**Finding the share of As replaced by Sb that gives Al2GaAs2P (Cm) a wanted density**

We want the density of Al2GaAs2P (Cm) to come to 4.164 g/cm³, within 0.020 g/cm³, by changing the share of As replaced by Sb. Calculations with r2SCAN in the unnamed code show when it does. Keep in mind that runs can be done at 0, 25, 50, 75 and 100 % and nowhere in between.

At 50 %, the first result is 4.067 g/cm³.

This is below the target, but one point does not give a direction. A second run at 75 % gives 4.162 g/cm³.

The result is within the tolerance, so no more runs are needed. The search took two runs.